**GaInTe2 (I4/mcm): setting the volume per atom by biaxial strain in the (110) plane**

The question is which biaxial strain in the (110) plane brings the volume per atom of GaInTe2 (I4/mcm) to 30.221 Å³, within 0.080 Å³. Calculations with HISS in the unnamed code answer it. The available settings are -2, -1, 0, +1 and +2 %. No others can be run.

Run one is at 0 %. It gives 30.628 Å³. The value so far is too high. It is known that stretching a crystal usually gives it more volume. This points to -2 %. The run there gave 29.836 Å³. The linear estimate from the last two runs is about -1.0 %. The closest setting on offer is -1 %. The result is 30.234 Å³. This is close enough to 30.221 Å³. The search is complete.

Run log, in order of execution:

```
strain (%)  volume per atom (Å³)
0                         30.628
-2                        29.836
-1                        30.234
```